Question for this entry: which of the 12 crystals of space group R-3m that contain copper reaches a bulk modulus of 126 GPa (within 3 GPa)? Each candidate gets its own EAM calculation in LAMMPS 22 Jul 2025. The volume per atom for every candidate is known from previous runs. Here they are:

```json
[
  {"candidate": "Co3Cu", "volume per atom (Å³)": 11.312},
  {"candidate": "Al4Cu", "volume per atom (Å³)": 15.749},
  {"candidate": "Cu3Ag2", "volume per atom (Å³)": 14.376},
  {"candidate": "Cu6Pt", "volume per atom (Å³)": 12.127},
  {"candidate": "Fe5Cu3", "volume per atom (Å³)": 11.890},
  {"candidate": "Cu3Pd2", "volume per atom (Å³)": 13.289},
  {"candidate": "CoNiCu2", "volume per atom (Å³)": 11.379},
  {"candidate": "Ni5Cu3", "volume per atom (Å³)": 11.220},
  {"candidate": "Ta7Cu6", "volume per atom (Å³)": 14.926},
  {"candidate": "Cu6Au", "volume per atom (Å³)": 12.833},
  {"candidate": "Cu3Pt2", "volume per atom (Å³)": 13.124},
  {"candidate": "Al2Co2Cu", "volume per atom (Å³)": 13.258}
]
```

Earlier results for crystals of space group R-3m that contain copper show that those with a larger volume per atom mostly have a lower bulk modulus. I use this to choose the next candidate. The first candidate is CoNiCu2, and its bulk modulus comes out as 142 GPa. That is too high, so next is a crystal with a larger volume per atom: Cu6Pt, at 12.127 Å³. It gives 138 GPa. A straight line through the last two results puts the target at a volume per atom of about 14.371 Å³. Among those left, Cu3Ag2 comes nearest (14.376 Å³), and it gives 113 GPa. By a straight line through the last two points, the target lies at a volume per atom of about 13.207 Å³. Of the candidates left, Al2Co2Cu is closest with 13.258 Å³. It gives 89 GPa. I expected Al2Co2Cu to come closer, but it moved away. The volume per atom does not tell the whole story. To bring the value up I chose Cu6Au, whose volume per atom of 12.833 Å³ is smaller. Its result is 124 GPa. That matches 126 GPa within tolerance, so I have my crystal.